Aim: find which of 11 films with (001) faces that contain nickel has a density of states near the Fermi level of 1.14 states/eV per atom, within 0.05 states/eV per atom. The density of states near the Fermi level is calculated with PBE in VASP 6.6.1, one candidate at a time.

Table: mean nearest-neighbour distance for each candidate, from earlier calculations.

| candidate | crystal structure | film | mean nearest-neighbour distance (Å) |
|---|---|---|---|
| Fe2NiPt3(001) | P2/m | 6.6 Å | 2.630 |
| AlNi(001) | – | 10 Å, Al at the surface | 2.444 |
| Fe2NiRu2(001) | – | 7 Å, Ru at the surface | 2.462 |
| Co2Ni2PdPt(001) | – | 13 Å, Pd at the surface | 2.518 |
| Ni(001) | fcc | 7.0 Å | 2.444 |
| YNi(001) | Pnma | 5.5 Å | 2.569 |
| NiPd(001) | Pmmn | 16.2 Å | 2.540 |
| NiSi(001) | P2_13 | 11.3 Å | 2.334 |
| Fe2Co2Ni(001) | C2/m | 10.9 Å | 2.456 |
| Co3Ni2Si10(001) | C2/m | 8.1 Å | 2.295 |
| Al3Ni2Cu2(001) | C2/m | 11.7 Å | 2.444 |

The choice uses a trend seen before in films with (001) faces that contain nickel. Crystals of this kind with a larger mean nearest-neighbour distance mostly have a higher density of states near the Fermi level. Run 1 is for Co2Ni2PdPt(001). It gives 1.28 states/eV per atom. The result is too high. Next is a crystal with a smaller mean nearest-neighbour distance: Fe2Co2Ni(001), with 2.456 Å. It gives 1.11 states/eV per atom. The result is within the tolerance. This crystal is the answer. The search took two runs.